Out of 12 crystals of space group P-3m1 that contain sulfur, the goal is one with a bulk modulus of 57.3 GPa, within 1.0 GPa. Candidates are calculated one after another with PET-OMat-S in UPET 0.3.1.

Here are the volumes per atom of the candidates, taken from calculations done before:

| candidate | volume per atom (Å³) |
|---|---|
| Zn2SnS3 | 19.2 |
| Pb3SeS2 | 28.0 |
| NaIrS2 | 18.4 |
| Nb2GaAsS4 | 20.0 |
| MgPb2Se2S | 25.9 |
| Cd3SeS2 | 21.8 |
| BaPb2S3 | 29.2 |
| Sn3SeS2 | 25.9 |
| MgPb2SeS2 | 24.7 |
| Sn2PbSe2S | 27.5 |
| Cu4AgS4 | 17.2 |
| Pb6SeS5 | 27.5 |

Looking at earlier results for crystals of space group P-3m1 that contain sulfur, the ones with a larger volume per atom mostly show a lower bulk modulus, so the volume per atom serves as a guide in the choice.

1. I started with Zn2SnS3, which gives 68.4 GPa.
2. The result is above the target, so I moved to a crystal with a larger volume per atom, namely MgPb2SeS2 (24.7 Å³). That gives 54.1 GPa.
3. The result is below the target, so I moved to a crystal with a smaller volume per atom, namely Cd3SeS2 (21.8 Å³). That gives 66.6 GPa.

So the search ends without a hit. Going by the results so far and the rule that guided the search, the crystal we want should have a volume per atom between 21.8 Å³ and 24.7 Å³, but none of the candidates left untried falls in that window. The closest we got was MgPb2SeS2's, at 54.1 GPa, after three runs.